Selecting a crystal by Debye temperature from crystals that contain phosphorus

I searched 11 crystals that contain phosphorus for a Debye temperature of 273 K within 20 K. The Debye temperature of each candidate was computed individually with r2SCAN in VASP. The table below lists the volume per atom of each candidate, taken from earlier calculations.

| candidate | structure | volume per atom (Å³) |
|---|---|---|
| B2AsP | P-4m2 | 12.633 |
| In2CdSnP4 | I-42m | 25.623 |
| Al4Sb3P | Pmm2 | 26.994 |
| In2AsP | R3m | 27.089 |
| MoP | WC type | 14.419 |
| CdP4 | P2_1/c | 20.636 |
| Al3As2P | P3m1 | 22.048 |
| In4GeP2Te | I-42m | 29.004 |
| KSnPBr2 | P-6m2 | 31.981 |
| In4SbP3 | Amm2 | 27.984 |
| GaBP2 | P3m1 | 15.769 |

In earlier results for crystals that contain phosphorus, those with a larger volume per atom mostly had a lower Debye temperature. I relied on this when choosing the next candidate.

1. I began with CdP4, which gave 356 K.
2. To bring the value down, I chose Al3As2P, whose volume per atom is larger at 22.048 Å³. Its result was 448 K.
3. With Al3As2P, the value moved away from the target instead of toward it, so the volume per atom cannot be the only factor. To bring the value down, I chose In4SbP3, whose volume per atom is larger at 27.984 Å³. Its result was 268 K.

Its value matches the target of 273 K within the tolerance, so this is the crystal I was looking for.